# The volume per atom of BaSrSi4 (I-4m2) as a function of biaxial strain in the (001) plane

For BaSrSi4 (I-4m2) I wanted the biaxial strain in the (001) plane at which the volume per atom reaches 22.9 Å³, within 0.1 Å³. I searched for it with PBEsol calculations in GPAW. Runs can be done at -1.5, -0.75, 0, +0.75 and +1.5 % and at no other setting.

My first run was at 0 %. It gave 23.5 Å³.

The value so far is too high. Since stretching a crystal usually gives it more volume, I moved to -0.75 %, which gave 23.2 Å³.

A straight line through the last two runs reaches the target at about -1.50 %. The nearest setting available is -1.5 %, and it gave 22.9 Å³.

Since this lies within the tolerance, no further runs were needed. The search took three runs in total.